This page records a search for the biaxial strain in the (001) plane that brings the mean nearest-neighbour distance of VW (I4_1/amd) to 2.6430 Å (tolerance 0.0020 Å), using PBEsol in VASP. I have -4.5, -3, -1.5 and 0 % to choose from when setting up runs, and nothing in between.

Starting at 0 %, I get 2.6547 Å. The result so far is too high. Since stretching a crystal usually moves its atoms apart, I moved to -1.5 %, which gives 2.6422 Å. This lies within the tolerance, which ends the search after two runs.